Searching crystals that contain aluminium for a wanted electronic permittivity

Calculations with PBEsol in VASP, one candidate at a time, should find which of 9 crystals that contain aluminium has an electronic permittivity of 9.04 within 0.20.

The following table collects the band gap of the candidates, as earlier calculations give it.

```
candidate,structure,band gap (eV)
AlGaCu2O4,P-3m1,1.365
AlGa2N3,I-4m2,2.409
LiAlO2,I4_1/amd,5.979
ScAl2InN4,I-4,2.536
Al2In2SeS3,Pm,1.336
LaScAl2O6,Imm2,3.699
Al2Ag2SeS3,C2,1.628
Al5As3P2,I-4m2,1.295
Al2GaInP4,Pmm2,1.421
```

Earlier results for crystals that contain aluminium show that those with a larger band gap mostly have a lower electronic permittivity, and this guides the choice of the next candidate.

1. We begin with LiAlO2 and obtain 3.21.
2. The value falls short, so the search moves to a smaller band gap. Al2Ag2SeS3, at 1.628 eV, returns 6.41.
3. A smaller band gap should raise the value, so we try Al5As3P2 (1.295 eV) and find 9.03.

So the search ends here, with the crystal it looks for.